Determination of the thickness of a film with (10-10) faces that yields a prescribed minimum direct gap in CdS (wurtzite)

Calculations with PBEsol in GPAW 26.7.0 are used to find the thickness of a film with (10-10) faces for which CdS (wurtzite) attains a minimum direct gap of 1.301 eV, to within 0.030 eV. The settings considered here are restricted to 3.6, 7.2, 10.7 and 14.3 Å.

At 10.7 Å, a value of 1.411 eV is obtained.

The result exceeds the target. A second run, at 3.6 Å, is needed to establish the direction, and it gives 1.956 eV.

The change moved the value away from the target. A run on the opposite side, at 14.3 Å, yields 1.315 eV.

With this value, the target of 1.301 eV is met within the tolerance, so the search was ended after three runs.